Task: find the pressure at which GaB2PN2 (P3m1) has a lattice parameter c of 7.29 Å ± 0.01 Å, using PBEsol in VASP. Calculations are limited to the settings 0, 4, 8, 12 and 16 GPa.

The first run, at 0 GPa, gives 7.42 Å. So far the result is too high, and pressure usually shortens the lattice parameters. The search therefore moves to 4 GPa and obtains 7.38 Å. A straight line through the last two results points to roughly 13.0 GPa. We take 12 GPa, the nearest setting available, and get 7.32 Å. From a straight line through the last two points, the target lies at about 16.0 GPa. At 16 GPa, the nearest available setting, the run gives 7.29 Å. That meets the target 7.29 Å within the tolerance. Search complete after four runs.